## Tuning the density of KLiNb2O6 (R32) by pressure

The density of KLiNb2O6 (R32) is to reach 4.698 g/cm³, within 0.020 g/cm³, by a suitable choice of pressure. Calculations with PBEsol in VASP 6.6.1 find it. Runs are possible only at 0, 4, 8 and 16 GPa.

A first run at 0 GPa yields 4.574 g/cm³.
The value is too low. We know that pressure raises the density, so 8 GPa is the setting to try, and it yields 4.829 g/cm³.
A linear estimate gives about 3.9 GPa. The nearest setting that can be run is 4 GPa. It gives 4.709 g/cm³.
This is within the tolerance, and the search stops here, after three runs.